The isotopically pure lattice thermal conductivity at 300 K of crystals that contain silicon and a search for a chosen value

In this part I wanted to find out which of 11 crystals that contain silicon has an isotopically pure lattice thermal conductivity at 300 K of 129.1 W/(m K), within 5.0 W/(m K). I calculated the isotopically pure lattice thermal conductivity at 300 K for one candidate at a time with PET-OMAD-S in UPET. From earlier calculations, I already knew the transverse speed of sound of each candidate. These values are listed here:

| candidate | structure | transverse speed of sound (km/s) |
|---|---|---|
| FeSi | P2_13 | 4.43 |
| SiSe2 | I-42d | 1.92 |
| Si9Ge | I-4 | 4.31 |
| Si7Sn | Amm2 | 3.70 |
| Si5Sn2Pb | Cmm2 | 2.37 |
| Si7SnC8 | F-43m | 6.14 |
| Si9Pb | Imm2 | 3.39 |
| Mg3ZnSi2O8 | R-3m | 4.88 |
| Si3Ge | R3m | 3.90 |
| SiO2 | P3_221 | 3.97 |
| SiO2 | I-42d | 3.67 |

I chose the next candidate based on earlier results for crystals that contain silicon, where a higher transverse speed of sound usually comes with a higher isotopically pure lattice thermal conductivity at 300 K.

The search started with Si5Sn2Pb, whose isotopically pure lattice thermal conductivity at 300 K turned out to be 12.2 W/(m K).

To bring the result up, I went to Mg3ZnSi2O8, which has a higher transverse speed of sound (4.88 km/s). Its result was 12.8 W/(m K).

The value was too low. I therefore picked Si7SnC8, with a higher transverse speed of sound of 6.14 km/s, and got 172.8 W/(m K).

In the end, the search gave no crystal in the range I needed. My results and the search rule placed the wanted transverse speed of sound between 4.88 km/s and 6.14 km/s, and none of the candidates still open to me has a value there. The nearest result I obtained belongs to Si7SnC8, with 172.8 W/(m K).